Which of 10 crystals of two elements has a density of 8.829 g/cm³, to within 0.200 g/cm³? The density is obtained candidate by candidate from PBEsol calculations in the unnamed plane-wave code.

The mean atomic mass of each candidate is already known and is listed below.

```
candidate           mean atomic mass (u)
CdSi2 (CdI2 type)                   56.2
TiIn2 (P4/mmm)                      92.5
Si3Ge (C2/m)                        39.2
Mn3Fe (Cu3Au type)                  55.2
MoN (WC type)                       55.0
CuPd3 (I4/mmm)                      95.7
ZrNi3 (P6_3/mmc)                    66.8
Ni5Pd (C2/m)                        66.6
Ag3Sn (Pmmn)                       110.6
Ge3Sn (P3m1)                        84.1
```

For crystals of two elements, previous results show a higher density in most cases where the mean atomic mass is higher. This relation directs the search.

1. The search begins with Ag3Sn, whose density comes out as 10.108 g/cm³.
2. The value lies above the target. The search therefore moves to CuPd3, with a lower mean atomic mass of 95.7 u, and obtains 11.481 g/cm³.
3. For CuPd3, the value departs from the target rather than approaching it. The mean atomic mass thus accounts for only part of the variation, and further candidates are needed. Since the result is too high, ZrNi3 is chosen next for its lower mean atomic mass (66.8 u). Its calculation yields 8.791 g/cm³.

The result matches the target of 8.829 g/cm³ within the tolerance, so this is the crystal that was looked for.